To find which of 13 crystals of space group P4/mmm that contain oxygen has a shear modulus of 95 GPa within 3 GPa, candidates are calculated one at a time with SevenNet-0 in SevenNet 0.13.0. Earlier calculations give the formation energy of each candidate, as listed below.

```
candidate      formation energy (eV/atom)
Ba4ZrHfNb2O12                       -3.06
HfTiPb2O6                           -2.44
Cs2YTa2O8                           -2.55
Ba3ZrHf2O9                          -3.37
Sr2RuPbO6                           -1.69
BaSrNb2O6                           -2.80
ZnCdSn2O4                           -0.88
LaGa2BiO6                           -1.99
Ba3ZrSn2O9                          -2.58
TiCdSO2                             -1.72
LaYAl2O6                            -3.28
BaGe2PbO6                           -1.73
Ba2TiRuO6                           -2.46
```

The choice is guided by a trend seen in earlier results for crystals of space group P4/mmm that contain oxygen: those with a higher formation energy mostly show a lower shear modulus. For the first candidate, HfTiPb2O6, the result is 82 GPa. The value falls short of the target. Next is BaSrNb2O6, which has a lower formation energy (-2.80 eV/atom), and it gives 70 GPa. The result for BaSrNb2O6 moved away from the target, against the rule of thumb, so the formation energy is not all that counts. The search continues. To bring the value up, a crystal with a lower formation energy is chosen: Ba3ZrHf2O9, at -3.37 eV/atom. It gives 94 GPa. This crystal is the one that was looked for, so the search ends after three runs.